Screening crystals of three elements for a target minimum direct gap

This search aims to find which of 12 crystals of three elements reaches a minimum direct gap of 1.144 eV, to within 0.100 eV. The calculations use SCAN in GPAW, one crystal after another. For every candidate, the mean nearest-neighbour distance is known from previous calculations, as the following table shows.

```
candidate	structure	mean nearest-neighbour distance (Å)
TiCoP	half-Heusler	2.344
B2CS	I-42d	1.723
GeC3O8	C2	1.400
KNa2P	Heusler	3.097
GaAlAs2	P2/m	2.460
NaGaS2	I-42d	2.409
BaMg2As2	P-3m1	2.830
TiIrAs	half-Heusler	2.535
B2AsP	P3m1	1.990
KNO3	R3m	1.550
NaSrP	half-Heusler	3.045
ZnCd3Te4	P-43m	2.712
```

Among crystals of three elements, the mean nearest-neighbour distance and the minimum direct gap tend to move in opposite directions in earlier results, so a larger mean nearest-neighbour distance points to a smaller minimum direct gap. This helps decide where to look. For KNO3, the first crystal tried, the result is 3.551 eV. Being too high, the result points towards a larger mean nearest-neighbour distance, so ZnCd3Te4 is tried next. Its mean nearest-neighbour distance is 2.712 Å, and it yields 1.118 eV. This time the result is 1.118 eV, so ZnCd3Te4 meets the target after two runs.